# Finding the biaxial strain in the (0001) plane that gives GaBP2 (P3m1) a wanted elastic constant C12

Calculations with PBEsol in Quantum ESPRESSO 7.5 are used to determine the biaxial strain in the (0001) plane at which the elastic constant C12 of GaBP2 (P3m1) comes to 52.75 GPa, within a tolerance of 0.80 GPa. A run is possible at each of 0, +1, +2 and +3 %, and these are the only settings we can use.

The search opens with a run at +3 %, and the result is 36.45 GPa.
The first run already used a setting at one end of the available range, and its value came out too low. Only settings on one side of it are therefore left to try, so the search moves on to +1 %, which gives 46.59 GPa.
A straight line through the last two runs reaches the target at about -0.2 %. The nearest available setting is 0 %, and there the result is 52.44 GPa.
Since this is within the tolerance, no further runs are needed, and the search ends after three runs.